## Finding the biaxial strain in the (11-20) plane that gives Lu2ScIn9 (P-3m1) the wanted volume per atom

I want to find the biaxial strain in the (11-20) plane at which Lu2ScIn9 (P-3m1) has a volume per atom of 22.458 Å³, to within 0.030 Å³. The runs use PET-OMAD-S in UPET 0.3.1. For reference, the settings that can be run are -2.4, -1.6, -0.8 and 0 %. Values in between cannot be computed directly.

Starting at 0 %, the calculation gives 22.828 Å³. So far the result is too high. It is known that stretching a crystal usually gives it more volume. That points to -1.6 % as the next setting, and it gives 22.472 Å³. The target of 22.458 Å³ is now met within the tolerance, so the search ends after two runs.